## Search over biaxial strain in its plane for the mean nearest-neighbour distance of Pt3Te2SeS3 (single layer)

Target: mean nearest-neighbour distance of 2.4771 Å for Pt3Te2SeS3 (single layer), within 0.0010 Å. Setting to vary: biaxial strain in its plane. Calculations with PET-OMAD-S in UPET 0.3.1. The available settings are -1, 0, +1 and +2 %. Nothing in between can be run.

First run at +2 %: 2.4927 Å. So far the value is too high. We know that stretching a crystal usually moves its atoms apart. That points to +1 %, which gives 2.4850 Å. By a straight line through the last two points, the target lies at about 0.0 %. The run at 0 %, the closest setting available, gives 2.4777 Å. That is within the tolerance. We stop here.